**Search over biaxial strain in the (001) plane for a set density in CsRbCl2 (P4/mmm)**

For CsRbCl2 (P4/mmm), the biaxial strain in the (001) plane is varied until the density comes within 0.009 g/cm³ of 3.531 g/cm³. All runs use PBE in VASP. Calculations can be run at -1, 0, +1 and +2 % and at no other settings.

First run: 3.471 g/cm³ at 0 %. So far the result is too low. Since stretching a crystal usually lowers its density, the search moves to -1 %. The value there is 3.530 g/cm³. The result meets the target within the tolerance. No further runs are needed.